Using VASP with r2SCAN, the minimum direct gap was computed candidate by candidate to find which of 9 crystals of space group Cmcm that contain oxygen comes to 1.266 eV within 0.080 eV. Earlier calculations provide the formation energy of each candidate, as given in the table below.

| candidate | formation energy (eV/atom) |
|---|---|
| VGaO4 | -2.356 |
| CaSn2O5 | -2.193 |
| VAlO4 | -2.877 |
| ScVO4 | -3.155 |
| BaZnSO | -2.075 |
| LiTaO3 | -2.769 |
| Al2SiO5 | -3.151 |
| BaZr2PbO6 | -3.195 |
| Ag2SiO3 | -1.571 |

The choice of candidates was guided by earlier results for crystals of space group Cmcm that contain oxygen, in which those with a higher formation energy mostly show a smaller minimum direct gap.

First in line is VAlO4, yielding 3.478 eV.

Too high. A crystal with a higher formation energy is chosen, BaZnSO (-2.075 eV/atom), and gives 2.979 eV.

As the value is above the target, Ag2SiO3 is chosen next for its higher formation energy of -1.571 eV/atom, and it gives 1.300 eV.

The search thus ends with this crystal, which meets the target within the tolerance.